We looked for the pressure that brings the density of Li2GaAu (F-43m) to 9.2 g/cm³, with a tolerance of 0.1 g/cm³, using PBEsol in GPAW. Only the settings 0, 5, 10 and 15 GPa were possible for the runs.

We started at 0 GPa and got 7.9 g/cm³. Since pressure raises the density and our value was too low, it made sense to try 10 GPa next. That run gave 8.8 g/cm³. A linear estimate based on the last two runs gives about 14.4 GPa. We ran 15 GPa, as close to that as possible, and obtained 9.2 g/cm³. That is within the tolerance, so the search stops here.